We calculate the net spin moment per atom of 11 crystals that contain boron one by one with PBEsol in SIESTA until one lands within 0.020 μB of 0.203 μB. We already know the density of states near the Fermi level of each candidate from earlier calculations, listed here.

| candidate | structure | DOS within 0.2 eV of the Fermi level (states/eV per atom) |
|---|---|---|
| MnCuB8 | C2/m | 0.29 |
| FeCoB2 | Pmn2_1 | 0.61 |
| Fe2B | I4/mcm | 0.76 |
| Fe2MoB4 | Immm | 0.53 |
| FeNiB2 | Imma | 0.42 |
| Fe3NiB4 | Imm2 | 0.52 |
| CoPdB | Fmmm | 0.86 |
| MnFeB | Ima2 | 1.09 |
| CoPtB | Ima2 | 0.86 |
| FeB | Pnma | 0.79 |
| MnWMoB2 | Cmmm | 0.49 |

Among crystals that contain boron, those with a higher density of states near the Fermi level mostly have a larger net spin moment per atom, according to earlier results. We use this to choose the next candidate.

1. Starting with Fe2B, we obtain 1.181 μB.
2. To bring the value down, we pick a crystal with a lower density of states near the Fermi level, MnCuB8 at 0.29 states/eV per atom. It gives 0.045 μB.
3. From the last two results, a linear estimate gives a density of states near the Fermi level of about 0.36 states/eV per atom. The closest candidate left is FeNiB2 (0.42 states/eV per atom), which gives 0.191 μB.

This crystal fits the target of 0.203 μB, and the search stops here.